Tuning the transverse strain of MoSeS (P-6m2) through the strain along [0001] under uniaxial stress

To find the strain along [0001] under uniaxial stress at which MoSeS (P-6m2) attains a transverse strain of 0.048 %, within 0.005 %, we performed a series of PBE+D3(BJ) calculations with GPAW. Since runs are possible only at -1, -0.5, +0.5 and +1 %, the answer is restricted to these values.

The first calculation, at +1 %, gives −0.045 %. It is known that a crystal that is stretched in one direction usually shrinks across it. As the current result was too low, this pointed to −0.5 % as the next setting, and the run there gave 0.024 %. The straight line defined by the last two results crosses the target at approximately −1.02 %, so the next run was made at −1 %, the nearest available setting. It yields 0.051 %. This is close enough to the target of 0.048 % to fall within the tolerance, which ended the search.